The maximum zone-centre phonon frequency without LO shift of HfN (NiAs type) should come to 614.5 cm⁻¹, within 4.0 cm⁻¹. The question is which strain along [0001] under uniaxial stress achieves this, and PBE calculations in CP2K 2026.2 settle it. The calculations could be run only at 0, +1.2, +2.4 and +3.6 %.

A first run at 0 % returns 645.3 cm⁻¹. The first result, from an end of the range, was too high. All remaining settings lie on one side of it. The next choice is +1.2 %. That run returns 622.3 cm⁻¹. The step helped, but it fell short. We go further, to +2.4 %. There the value is 602.0 cm⁻¹. The search stops here with no setting that fits. Neighbouring settings +1.2 % and +2.4 % give results on either side of 614.5 cm⁻¹. Neither is within the tolerance. Setting +1.2 % comes closest, with 622.3 cm⁻¹. Linear interpolation puts the target at around +1.7 %.

The table below lists every run described above, in the order in which it was made.

| strain (%) | max. phonon at Γ, no LO shift (cm⁻¹) |
|---|---|
| 0 | 645.3 |
| 1.2 | 622.3 |
| 2.4 | 602.0 |